For ZnS (zinc blende), I searched for the biaxial strain in the (001) plane that brings the band gap to 3.13 eV ± 0.01 eV. All runs used G0W0@PBE in ABINIT 10.8.3. All structures used here had first been relaxed with PBEsol. Only the settings 0, +0.8, +1.6 and +2.4 % are open to me for calculations.

At 0 %, the first result was 3.33 eV. Because the first result was too high at the extreme setting, only one side of the range is left to search. I took +0.8 % next and obtained 3.26 eV.

A straight line through the last two runs reaches the target at about +2.29 %. The nearest available setting is +2.4 %, which gave 3.13 eV. The result lies within the tolerance of the target, so no further runs are needed.